Which of 12 crystals of space group Imm2 has a minimum optical phonon frequency of 19.9 cm⁻¹, within 3.0 cm⁻¹? The minimum optical phonon frequency is calculated with r2SCAN in the unnamed plane-wave code, one candidate at a time. Earlier calculations give the following values of volume per atom for the candidates:

| candidate | volume per atom (Å³) |
|---|---|
| In2AuSb3 | 33.1 |
| Cu2GeS3 | 18.3 |
| Sr2Ca2As2O | 25.1 |
| Ga2InAs3 | 24.5 |
| Ga2InSbAs2 | 26.5 |
| ZnCdHgSe3 | 26.9 |
| VWN2 | 9.4 |
| Mg2Zn2CdS5 | 21.9 |
| YSc3InN5 | 12.3 |
| MgCdHg3S5 | 25.2 |
| MgCdHg3Te5 | 35.1 |
| GaIn2P3 | 23.8 |

Earlier results for crystals of space group Imm2 show that a larger volume per atom mostly goes with a lower minimum optical phonon frequency. This guides the choice among the candidates.

First candidate: In2AuSb3, giving 31.6 cm⁻¹.

Since the value is too high, the search moves to a larger volume per atom: MgCdHg3Te5 (35.1 Å³), giving 18.0 cm⁻¹.

The value falls inside the tolerance, so the search stops with this crystal.